Calculations with GFN1-xTB in tblite are used to find a suitable strain along [0001] under uniaxial stress for Ge3Sn (P3m1). The target is a mean nearest-neighbour distance of 2.5152 Å. The tolerance is 0.0010 Å. The available settings are limited to -2.4, -1.2, 0, +1.2 and +2.4 %.

The search starts at +2.4 %. The result is 2.5448 Å. The value so far is too high. Since stretching a crystal usually moves its atoms apart, the next setting is taken from the side this points to. That setting is +1.2 %. It gives 2.5406 Å. The direction was right, but the step was too small. A run at 0 %, further along, follows. The result is 2.5317 Å. The last two results define a straight line. This line meets the target at about -2.2 %. The next run uses the nearest setting, -2.4 %, and gives 2.5153 Å. The result matches the target of 2.5152 Å within the tolerance. No further runs are needed.